## Density of Zr3HfTi2N6 (Amm2) as a function of biaxial strain in the (001) plane

The question is what biaxial strain in the (001) plane brings the density of Zr3HfTi2N6 (Amm2) to 7.414 g/cm³, give or take 0.040 g/cm³. It is settled by r2SCAN calculations in VASP. No setting other than -3, -1.5, 0, +1.5 and +3 % can be run.

At 0 %, the first calculation gives 7.757 g/cm³. The value so far is too high. Since stretching a crystal usually lowers its density, the next setting is +3 %, on the side this points to. It gives 7.411 g/cm³. That is within the tolerance, so the search ends here.